We look for a crystal with a formation energy of -0.5425 eV/atom, within 0.0600 eV/atom. There are 12 crystals of space group Imm2 to choose from. Each candidate is calculated on its own, with HSE06 in the unnamed plane-wave code.

We already know the mean atomic mass of all candidates. The table gives it.

| candidate | mean atomic mass (u) |
|---|---|
| ZrTiVN3 | 38.7 |
| Cd4HgTe4Se | 124.0 |
| ZrAu7Pt | 185.0 |
| Pd3Rh5Mo | 103.3 |
| TiAu7Pt | 180.2 |
| Al2W2S7O | 55.2 |
| W4Si3Ge5 | 98.6 |
| Mg2ZnCd2S5 | 49.9 |
| CaHf2PbO6 | 70.0 |
| Zr3Mn3Ir3Si2Ge | 95.3 |
| HfAu7Pt | 194.7 |
| TiAu3Pt5 | 179.4 |

Which candidate comes next? For crystals of space group Imm2, earlier results help. A higher mean atomic mass there mostly means a higher formation energy. We start with Al2W2S7O. Its formation energy comes out as -0.7794 eV/atom. The result is too low, so we go to a higher mean atomic mass. The next candidate is CaHf2PbO6 (mean atomic mass 70.0 u). We get -2.9929 eV/atom. For CaHf2PbO6, the value went the wrong way. The rule of thumb does not hold here. The mean atomic mass is not the only factor. The search goes on. With the value below the target, HfAu7Pt is tried next for its higher mean atomic mass of 194.7 u. The result is -0.2135 eV/atom. A straight line through the last two results reaches the target at a mean atomic mass of about 179.9 u. The nearest remaining candidate is TiAu7Pt, with 180.2 u. We get -0.1262 eV/atom. Against the rule of thumb, TiAu7Pt moves us away from the target. The mean atomic mass is clearly not all that counts. The search continues. To bring the value down toward the target, we move to a lower mean atomic mass with Cd4HgTe4Se, whose mean atomic mass is 124.0 u. Its result is -0.5484 eV/atom. The search ends here, after five runs. This is the crystal we looked for.